### Screening of films that contain germanium with respect to ionisation energy

For a set of 12 films that contain germanium, a candidate with an ionisation energy of 9.59 eV, within 0.20 eV, was sought. The calculations were performed with GPAW 26.7.0 and HSE06@PBE, one candidate at a time. The atomic positions and cell parameters had been optimized with PBE before these calculations were performed.

Values of the band gap are available from earlier calculations for all candidates and are collected in the following table.

| candidate | crystal structure | film | band gap (eV) |
|---|---|---|---|
| GeSnSe2(11-20) | R3m | 8.2 Å | 1.349 |
| SiGe(10-10) | R-3m | 4.6 Å, H-capped | 2.781 |
| GeO2(0001) | P3_121 | 9.6 Å | 5.095 |
| Sr3Cd3Ge3Te8Se4(100) | – | 13 Å, Se at the surface | 1.258 |
| Na2ZnGeO4(010) | C2/m | 6.1 Å | 4.091 |
| GeSn2Te2Se(11-20) | P3m1 | 8.7 Å | 1.066 |
| Si2Ge3Sn(100) | Pmn2_1 | 6.2 Å, H-capped | 2.106 |
| ZrGeO4(001) | I4_1/a | 5.3 Å | 5.286 |
| Ge2SnTe2Se(11-20) | P3m1 | 6.3 Å | 0.996 |
| MgGeN2(100) | Pna2_1 | 8.3 Å | 2.454 |
| Si7Ge(010) | Cmm2 | 19.0 Å, H-capped | 0.992 |
| GeSnO4(100) | Cmmm | 9.8 Å | 1.946 |

Candidates were selected with the help of earlier results for films that contain germanium, which show that a larger band gap mostly coincides with a higher ionisation energy.

The calculation for Ge2SnTe2Se(11-20), chosen as the first candidate, yielded 5.09 eV.

As the value was too low, GeO2(0001) was taken next because of its larger band gap of 5.095 eV. A value of 9.62 eV was obtained.

With this value, the crystal sought was found, and no further candidates were examined.